# The strain along [1-100] under uniaxial stress required for a chosen volume per atom in GaAlN2 (R3m)

At which strain along [1-100] under uniaxial stress does the volume per atom of GaAlN2 (R3m) come to 10.974 Å³, to within 0.005 Å³? We answer this question with PBEsol calculations in Quantum ESPRESSO 7.5. The search is restricted to the settings at which runs can be performed, namely -1, -0.5, 0, +0.5 and +1 %.

A first calculation at 0 % gives a value of 10.946 Å³. As the value found so far is too low and stretching a crystal usually gives it more volume, the search continues with +1 %. The result at this setting is 11.001 Å³. A linear estimate from the last two results places the target near +0.51 %. We therefore run at +0.5 %, the nearest setting available, and obtain 10.973 Å³. This agrees with the target within the tolerance, and the search concludes.